I looked for a crystal among 12 crystals of three elements with a bulk modulus of 22 GPa within 5 GPa, calculating one candidate at a time with CHGNet 0.3.0 in the chgnet package.

The volume per atom for each candidate, from earlier calculations:

| candidate | volume per atom (Å³) |
|---|---|
| ZrWO4 (P2/c) | 14.4 |
| MnNF (Pmn2_1) | 10.5 |
| MgCdO2 (P4/mmm) | 12.0 |
| ZnSiN2 (P3m1) | 10.8 |
| CsGeI3 (cubic perovskite) | 43.6 |
| Mg2Cd3Te5 (I-4m2) | 35.5 |
| Li2SnO2 (P-3m1) | 11.5 |
| NaSbO3 (R-3) | 13.6 |
| CrReO6 (P4/mmm) | 13.2 |
| VIr3O6 (R3) | 10.9 |
| Cd2SeS (P-4m2) | 28.0 |
| MgCoO2 (P3m1) | 12.3 |

Among crystals of three elements, a larger volume per atom has mostly gone with a lower bulk modulus in earlier results. That guided the choice here.

1. I started with Cd2SeS. Its bulk modulus comes out as 48 GPa.
2. The result is above the target, so I took Mg2Cd3Te5, with a larger volume per atom of 35.5 Å³. It gives 37 GPa.
3. Above the target. CsGeI3 has a larger volume per atom, 43.6 Å³, and gives 20 GPa.

This crystal is the one being sought, so the search ends after three runs.